Our task is to find the biaxial strain in its plane at which Ga2In2Se3S (single layer) has a band gap of 1.272 eV, within 0.040 eV. Calculations with PW91, run in VASP, will answer it. Before these calculations, the structures were relaxed with a different method, r2SCAN. Only the settings 0, +1.2, +2.4 and +4.8 % are open to calculation, and no values in between can be tried.

At 0 %, the starting point, the result is 1.640 eV. An extreme setting was used first, and it produced a value above what we want. The search can only go one way from there. The next run, with +2.4 %, gives 1.195 eV. With the target between the values at 0 % and +2.4 %, the next setting is +1.2 %. There we find 1.411 eV. Here the search cannot succeed. The target of 1.272 eV falls between the results for the adjacent settings +1.2 % and +2.4 %, and neither is within the tolerance. The nearer result belongs to +2.4 % and is 1.195 eV. A straight-line estimate puts the target at about +2.0 %.